Search among crystals that contain yttrium for a target maximum zone-centre phonon frequency without LO shift

LDA calculations in VASP 6.6.1 are run one candidate at a time to find which of 11 crystals that contain yttrium has a maximum zone-centre phonon frequency without LO shift of 212 cm⁻¹, within 20 cm⁻¹.

From earlier calculations, the volume per atom is known for every candidate:

```
candidate     structure  volume per atom (Å³)
YAlO3              P3m1                  11.4
LaYAl2O6            R32                  10.2
YClO             P4/nmm                  15.8
YPtBi      half-Heusler                  24.0
YScTa2O8             C2                  11.2
Y2O3               R-3c                  13.9
YTl           CsCl type                  25.2
YAgSe2             P3m1                  24.5
Y2O3              P-3m1                  12.9
YAlN2              P3m1                  13.8
Y3C2Br            P-3m1                  18.5
```

The choice is guided by earlier results for crystals that contain yttrium: those with a larger volume per atom mostly have a lower maximum zone-centre phonon frequency without LO shift.

The first candidate is LaYAl2O6, with a maximum zone-centre phonon frequency without LO shift of 777 cm⁻¹. Since the result is too high, YAgSe2 is chosen for its larger volume per atom (24.5 Å³). It gives 215 cm⁻¹. That value lies within the tolerance, and the search among crystals ends here after two runs.